Matching a target band gap within crystals of space group P-4m2

Goal: among 12 crystals of space group P-4m2, find one whose band gap is 0.86 eV, allowing 0.10 eV either way. We run r2SCAN+SOC in the unnamed code for one candidate at a time. The table below gives the mean atomic mass of each candidate, which is known beforehand.

| candidate | mean atomic mass (u) |
|---|---|
| NbAl2W5 | 133.3 |
| Hf3TiO8 | 59.3 |
| Sc3AgAs2Se2 | 68.8 |
| Hf3SnO8 | 65.2 |
| HgPbS2 | 118.0 |
| TiAl2W5 | 127.6 |
| Ti2PdPtGe2 | 90.4 |
| Hf3GeO8 | 61.3 |
| TaAl2W5 | 144.3 |
| In3AgAs2Se2 | 95.0 |
| YTaO4 | 55.6 |
| RhIrMo6 | 108.9 |

Earlier results for crystals of space group P-4m2 show that those with a higher mean atomic mass mostly have a smaller band gap. We use that to pick the next candidate.

The first candidate, NbAl2W5, gives 0.00 eV. That is too low, so we pick a crystal with a lower mean atomic mass next: RhIrMo6, whose mean atomic mass is 108.9 u. It gives 0.00 eV. That is too low. The next candidate, In3AgAs2Se2, has a lower mean atomic mass (95.0 u) and gives 0.00 eV. To bring the value up, we choose a crystal with a lower mean atomic mass, namely Sc3AgAs2Se2 (68.8 u). The result is 1.32 eV. To bring the value down, we choose a crystal with a higher mean atomic mass, namely Ti2PdPtGe2 (90.4 u). The result is 0.79 eV. So this crystal matches within the tolerance, and the search stops here.